I want to find which of 16 crystals of space group I4/mmm has a formation energy of −0.438 eV/atom, within 0.100 eV/atom. I calculate the formation energy one candidate at a time with r2SCAN+rVV10 in the unnamed code. The mean atomic mass is already known for every candidate and is listed below.

```
candidate	mean atomic mass (u)
InAg3	109.6
Sr2CaCu2Sb2O8	47.6
In2CdF4	59.7
CuPd3	95.7
BaFe2As2	79.8
InNi4Sn2Sb	88.6
V3Ni2	54.0
Co2Ru3Si10	46.8
Li2Nb2PbO7	43.2
In2FeF4	51.6
Mg4Bi2O	75.9
InNiSn	97.4
CsRbK2Nb4O12	43.0
Na2Li4MnCl8	27.5
MnIn2F4	51.5
Pb4Bi2O	180.4
```

Among crystals of space group I4/mmm, a higher mean atomic mass has mostly gone with a higher formation energy in earlier results, so I let that guide which candidate to try. The first candidate is MnIn2F4, and its formation energy comes out as −2.202 eV/atom. To bring the value up I go to a higher mean atomic mass: InAg3 at 109.6 u gives −0.057 eV/atom. Drawing a straight line through the two most recent results, the target corresponds to a mean atomic mass of roughly 99.3 u. Of the candidates left, InNiSn (97.4 u) is nearest, and its result is −0.137 eV/atom. The last two results define a straight line that reaches the target at a mean atomic mass of about 51.5 u. Of the candidates not yet calculated, In2FeF4 (51.6 u) is closest, and its result is −1.933 eV/atom. Going by a straight line through the last two results, the target lies near a mean atomic mass of 89.7 u. The closest remaining candidate is InNi4Sn2Sb, at 88.6 u, which gives 0.142 eV/atom. Drawing a straight line through the two most recent results, the target corresponds to a mean atomic mass of roughly 78.3 u. Of the candidates left, BaFe2As2 (79.8 u) is nearest, and its result is −0.450 eV/atom. This is the crystal I was looking for.